For TaInAs2Cl2 (Pm), the volume per atom depends on biaxial strain in the (001) plane. Which value gives 26.27 Å³, within 0.07 Å³? PBE+D3(BJ) calculations in VASP 6.6.1 decide. For this search, the available settings are -1.6, -0.8, 0, +0.8 and +1.6 %. Values in between cannot be calculated.

At 0 %, the first run gives 25.62 Å³.
We know that stretching a crystal usually gives it more volume. The current value is too low. This points to +1.6 % as the next setting. The result is 26.29 Å³.
It meets the tolerance. In total the search took two runs.
Exactly 26.27 Å³ lies at about +1.552 %, interpolated between runs.